Target: an electron affinity of 3.961 eV for WTe2 (P6_3/mmc), within 0.009 eV. Variable: number of layers. Method: rev-vdW-DF2 in Quantum ESPRESSO 7.5. The available settings are limited to 1, 2, 3 and 4 layers.

The search begins at 1 layer, with a result of 3.778 eV.

The first run used the setting at one end of the range, and its value came out too low. That leaves only the settings on one side, so 2 layers is tried next. It gives 3.844 eV.

Not far enough yet. Continuing in the same direction to 3 layers: 3.917 eV.

The value moved toward the target without reaching it, so the next run goes further, to 4 layers. It gives 3.956 eV.

This meets the target of 3.961 eV within tolerance, so no further runs are needed.